Using SIESTA and BLYP, we search for the pressure at which HfSi2GeO8 (P3m1) reaches a minimum direct gap of 4.47 eV within 0.02 eV. The crystal structures used here had previously been relaxed with r2SCAN. Calculations are available only at the following settings: 0, 1.5, 3 and 4.5 GPa.

To start, we try 0 GPa, which gives 4.09 eV.

Here the first result is too low, and it came from an extreme setting. That leaves settings on one side only. Taking 1.5 GPa next, we obtain 4.23 eV.

A straight line through the last two runs reaches the target at about 4.1 GPa. The nearest available setting is 4.5 GPa, which gives 4.46 eV.

We have reached the target of 4.47 eV within the tolerance, so we stop.